For Si3N4 (P6_3/m), we want the strain along [0001] under uniaxial stress that gives a uniaxial stress of −3.785 GPa within 0.800 GPa. Calculations with PBE in VASP settle this. We can run the calculations at -1.6, -0.8, +0.8 and +1.6 %, and at no other settings.

Our first run is at −1.6 %. It yields −8.095 GPa.

Because more stretching needs more tensile stress, a value that is too low calls for −0.8 % next. This run gives −3.964 GPa. The result lies within the tolerance, and the search is done after two runs.